The question was at which biaxial strain in the (001) plane the minimum direct gap of BaZrHfPbO6 (Pmmm) reaches 3.542 eV, within 0.020 eV. I answered it with PBE calculations in VASP 6.6.1. Before these calculations, I relaxed the structures with PBEsol. Only -1.5, 0, +1.5 and +3 % are available as settings for these runs.

The run at +3 % came first, with 3.361 eV. After the first result came back too low at an end of the range, the search could only go one way. +1.5 % was next in line and returned 3.546 eV.

Since that falls inside the tolerance, no further runs were needed. In total it took two runs. For exactly 3.542 eV, interpolating between the runs suggests roughly +1.53 %.